### Which of the sheets that contain zinc has the wanted energy above the bulk

Among 10 sheets that contain zinc, we look for an energy above the bulk of 0.37 J/m² within 0.01 J/m². Candidates are run one after another, with PBE+D3(BJ) in GPAW 26.7.0. We already have the layer spacing of every candidate from earlier calculations. The table shows them.

| candidate | form | layer spacing (Å) |
|---|---|---|
| ZnCdP2S6 | 2 layers | 6.470 |
| ZnPS3 | 3 layers | 6.397 |
| MgZnBr4 | 2 layers | 6.274 |
| Zn2PI | 4 layers | 7.112 |
| ZnCdCl4 | 2 layers | 5.886 |
| Ta2ZnS4 | 2 layers | 12.043 |
| Zn2NCl | 3 layers | 6.493 |
| ZnSnSe2 | 3 layers | 7.830 |
| Zn2PBr | 3 layers | 6.802 |
| MgZnCl4 | 2 layers | 5.899 |

Earlier results for sheets that contain zinc show that a larger layer spacing mostly goes with a higher energy above the bulk. This guides the choice.

We calculate ZnSnSe2 first and get 0.44 J/m². Too high. Next is Zn2PBr, whose layer spacing is smaller, at 6.802 Å. The result is 0.32 J/m². A line through the last two points suggests a layer spacing of roughly 7.230 Å. Among those left, Zn2PI is closest at 7.112 Å and gives 0.34 J/m². Summary: no hit. Expected layer spacing: between 7.112 Å and 7.830 Å, based on the results and the search rule. Untried candidates in that range: none. Closest result: Zn2PI, with 0.34 J/m².